Among 11 crystals of space group P2, the one with a formation energy of -1.946 eV/atom, within 0.100 eV/atom, was sought by calculating one candidate after another with PBE in VASP 6.6.1.

The following table gathers the volume per atom of the candidates, taken from earlier calculations.

\begin{tabular}{lr}
\hline
candidate & volume per atom (Å³) \\
\hline
Zr3WSi5Ge3 & 16.42 \\
YTaNbAlO8 & 11.76 \\
MgZnMo2O8 & 11.28 \\
TaNbAl2O8 & 10.32 \\
Dy2Mn9Cr3Ge12 & 14.57 \\
YSc2AlN4 & 11.92 \\
Ti3WSi5Ge3 & 14.70 \\
Co2ReWO8 & 10.90 \\
Co2Cu2As & 12.86 \\
Hf3WSi5Ge3 & 16.13 \\
MgZnTe2O8 & 11.57 \\
\hline
\end{tabular}

For crystals of space group P2, previous results indicate that the formation energy is mostly higher when the volume per atom is larger, and the search made use of this. Starting with Ti3WSi5Ge3, the calculation yields -0.387 eV/atom. Being too high, the result leads to MgZnTe2O8, a candidate with a smaller volume per atom of 11.57 Å³. Its calculation gives -1.353 eV/atom. To bring the value down, the search moves to a smaller volume per atom and takes TaNbAl2O8 (10.32 Å³), which gives -2.878 eV/atom. From a straight line through the last two results, the target should lie at a volume per atom of about 11.08 Å³. Among the remaining crystals, Co2ReWO8, at 10.90 Å³, is closest and gives -1.475 eV/atom. After four runs, the search closes without finding the crystal. The rule that guided it, applied to the values obtained, calls for a volume per atom from 10.32 Å³ to 10.90 Å³, but no remaining candidate has a volume per atom in that range. The closest value came from Co2ReWO8, which gave -1.475 eV/atom.